Which of 10 crystals of three elements has a formation energy of −0.444 eV/atom, to within 0.070 eV/atom? To answer this, the formation energy is calculated candidate by candidate with PBE+U, using VASP 6.6.1.

The starting point is the volume per atom of the candidates, taken from earlier calculations and given in the following table.

| candidate | structure | volume per atom (Å³) |
|---|---|---|
| MnCr2O5 | Cmcm | 11.3 |
| ZnFe11O16 | P-4m2 | 11.4 |
| EuPt2Sn3 | Cmcm | 22.9 |
| CrAg2F6 | P-3m1 | 14.8 |
| EuAu4Si2 | P4_2/mmc | 19.5 |
| Mn9Zn3O16 | C2 | 11.4 |
| K2CoO2 | P2_1/c | 19.9 |
| Ba2FeF6 | Cmce | 16.0 |
| FeReO5 | P4/n | 14.2 |
| Li3Gd2Os | P6_3/mmc | 19.9 |

Among crystals of three elements, a larger volume per atom has in earlier results mostly gone together with a higher formation energy. The search uses this to decide which candidate to try.

The search starts with K2CoO2, whose formation energy is calculated to be −1.454 eV/atom. Because the last result is too low, we move to EuPt2Sn3, whose volume per atom of 22.9 Å³ is larger. The calculation yields −0.504 eV/atom. Since the value falls inside the tolerance, the search ends here with this crystal as the one sought.